Among 11 crystals of space group P-6m2 that contain bromine, one with a density of states near the Fermi level of 0.47 states/eV per atom to within 0.02 states/eV per atom is sought. Each candidate in turn is calculated with PBEsol in GPAW. Below, each candidate is listed with its mean atomic mass, which is already known.

| candidate | mean atomic mass (u) |
|---|---|
| Ni2PBr | 57 |
| Ni2AsBr | 68 |
| Ni2BrN | 53 |
| Ni2SbBr | 80 |
| NbRuBr2N2 | 64 |
| NbMoBr2N2 | 63 |
| NbWBr2N2 | 77 |
| Co2PBr | 57 |
| Ba2Hf2Bi3Br3 | 150 |
| ScNbBr2N2 | 54 |
| AgSn2AsBr2 | 97 |

For crystals of space group P-6m2 that contain bromine, previous results indicate that the density of states near the Fermi level is mostly lower where the mean atomic mass is higher. The search uses this to select candidates.

Ni2PBr is taken first, with a result of 0.89 states/eV per atom. This is too high, so a crystal with a higher mean atomic mass comes next: AgSn2AsBr2, with a mean atomic mass of 97 u. It gives 0.13 states/eV per atom. A straight line through the last two results suggests a mean atomic mass near 79 u. Ni2SbBr, at 80 u, is the nearest remaining candidate and yields 0.48 states/eV per atom. It is thus the crystal that was looked for.